### Finding the strain along [010] under uniaxial stress that gives AlIn3N4 (C2/m) the right density

At what strain along [010] under uniaxial stress does AlIn3N4 (C2/m) arrive at a density of 7.27 g/cm³, give or take 0.01 g/cm³? The search below answers this with PBE calculations in CP2K. Because runs can only be performed at -1, 0, +1 and +2 %, the question comes down to choosing among these settings.

To begin with, a run at 0 % gives 7.35 g/cm³. It is known that stretching a crystal usually lowers its density. Since the value found so far is too high, the search shifts accordingly to +1 %, where the result is 7.31 g/cm³.

A straight line through the last two runs reaches the target at about +2.0 %. The nearest available setting is +2 %, which gives 7.27 g/cm³. This is within the tolerance of the target value, so no further runs are needed.